## Matching a set transverse strain for PbZrO3 (Amm2) by varying the strain along [010] under uniaxial stress

The transverse strain of PbZrO3 (Amm2) is calculated at several values of strain along [010] under uniaxial stress with PBEsol in Quantum ESPRESSO, until it reaches 0.28 % to within 0.05 %. Runs can be carried out at -1.5, -0.75, +0.75 and +1.5 %, and nowhere in between.

The search begins at +1.5 %, which gives −0.50 %.
At this stage the result is too low. It is known that a crystal that is stretched in one direction usually shrinks across it, so the search moved to +0.75 %, which gave −0.25 %.
On a linear estimate from the two latest runs, the target lies near −0.84 %. The nearest setting is −0.75 %, giving 0.26 %.
That is close enough to the target of 0.28 %, and the search stops after three runs.